### Volume per atom of MgGeO3 (R-3) as a function of pressure

This memo describes a search for the pressure at which MgGeO3 (R-3) has a volume per atom of 9.930 Å³, with a tolerance of 0.030 Å³. The calculations use rigid-ion Morse in LAMMPS. Only the following settings can be evaluated: 0, 4, 8 and 12 GPa.

At 12 GPa, the initial run gives 9.387 Å³. With the result too low, the next setting is chosen on the side indicated by physics: pressure lowers the volume per atom. The run at 4 GPa returns 9.725 Å³. The linear estimate based on the last two runs is approximately −0.9 GPa. The closest setting that can be used is 0 GPa, and it yields 9.925 Å³. The result agrees with the target of 9.930 Å³ within the tolerance, so no further runs are needed.